This search aimed to find the biaxial strain in the (001) plane that brings the strain normal to the plane of ScAl4InN6 (Cm) to 2.17 %, within 0.20 %. All runs used PBE in VASP 6.6.1. Only the settings -3, -1.5, +1.5 and +3 % were available for the runs.

The first run, at +3 %, gave -2.54 %. Because a crystal that is stretched in a plane usually gets thinner across it and the last result was too low, the next setting followed directly: +1.5 %. Its run gave -1.21 %.

The last two runs, joined by a straight line, pointed to about -2.3 %. The next run was at -3 %, the nearest available setting, and gave 2.22 %. It lay within the tolerance, and the search stopped there.